Tuning the density of Cd6TeSe2S3 (P3m1) by biaxial strain in the (0001) plane

The task is to find the biaxial strain in the (0001) plane at which Cd6TeSe2S3 (P3m1) has a density of 5.145 g/cm³, to within 0.009 g/cm³. The calculations use PBE in VASP. Only the settings -1.5, -0.75, 0, +0.75 and +1.5 % are available for runs.

The first run, at 0 %, gives 5.054 g/cm³. The value so far is too low. Since stretching a crystal usually lowers its density, the next run uses -0.75 %. It gives 5.099 g/cm³.

From the last two runs, a linear estimate gives roughly -1.52 %. The nearest setting is -1.5 %, with a result of 5.144 g/cm³. This meets the target of 5.145 g/cm³ within the tolerance, and the search stops.